Task: find which of 17 bismuth-doped crystals has a substitution energy of 2.497 eV, within 0.200 eV. Substitution energy calculated one candidate at a time with MACE-MPA-0+D3(BJ) in MACE 0.3.16.

From earlier calculations, change in volume per atom is already available for each candidate:

| candidate | crystal structure | defect | change in volume (%) |
|---|---|---|---|
| PbI2 | CdI2 type | Bi-doped, −0.75% biaxial strain in the (0001) plane, cell of 27 atoms | -1.899 |
| Cd4Hg2SeS5 | P3m1 | Bi-doped, cell of 36 atoms | 0.999 |
| Si3Sn2C5 | R3m | Bi-doped, cell of 30 atoms | 4.466 |
| Sb2Te2S | P1 | Bi-doped, cell of 30 atoms | 0.804 |
| ZnTe | wurtzite | Bi-doped, cell of 36 atoms | 0.224 |
| MgZnO2 | P4/mmm | Bi-doped, +3% biaxial strain in the (001) plane, cell of 32 atoms | 3.702 |
| Sb2S3 | C2/m | Bi-doped, cell of 30 atoms | 0.839 |
| HfPtSnSe6 | P3m1 | Bi-doped, cell of 36 atoms | -0.757 |
| W2Mo2SeS7 | P3m1 | Bi-doped, cell of 48 atoms | 0.689 |
| WMo3Se2S6 | Pmm2 | Bi-doped, cell of 24 atoms | 1.574 |
| Ga2CdSe4 | I-4 | Bi-doped, cell of 35 atoms | 1.369 |
| Hf2Se3S | P3m1 | Bi-doped, cell of 24 atoms | 4.130 |
| Cd2SeSO8 | Pm | Bi-doped, cell of 24 atoms | 1.723 |
| Cd2TeSe | P3m1 | Bi-doped, cell of 32 atoms | 1.177 |
| Mg2GeO4 | spinel | Bi-doped, cell of 56 atoms | 2.997 |
| ZrSiGe2O8 | C2/m | Bi-doped, cell of 48 atoms | 1.131 |
| Sb2TeSe2 | R3m | Bi-doped, cell of 35 atoms | 0.811 |

Previous results for bismuth-doped crystals: larger change in volume per atom, mostly higher substitution energy. Used to order the candidates.

Start with Bi-doped ZnTe: 1.615 eV. This is too low, so the next candidate has a larger change in volume per atom: Bi-doped Cd4Hg2SeS5, with 0.999 %. It gives 0.439 eV. Against the heuristic: Bi-doped Cd4Hg2SeS5 is further from the target. Change in volume per atom is not all that counts. Continuing. To bring the result up, Bi-doped Mg2GeO4 is calculated next, with a larger change in volume per atom of 2.997 %. It gives 2.428 eV. That meets the target of 2.497 eV, so this crystal is the one looked for. Stopped after three runs.